**Share of Se replaced by N as a handle on the maximum gap near the Fermi level of MgZnSe2 (Cm)**

Using PBEsol in ABINIT 10.8.3, we vary the share of Se replaced by N for MgZnSe2 (Cm) until its maximum gap near the Fermi level comes to 1.650 eV, within 0.008 eV. Keep in mind that runs can be done only at 0, 6.25, 12.5 and 25 %.

Our first run is at 6.25 %. It yields 1.670 eV. This is too high, and one run does not tell us which way to go. A second run at 25 % gives 0.558 eV. The target lies between the results at 6.25 % and 25 %, so we try 12.5 %, which lies between them. It gives 1.651 eV. That is close enough to the target of 1.650 eV, and the search stops.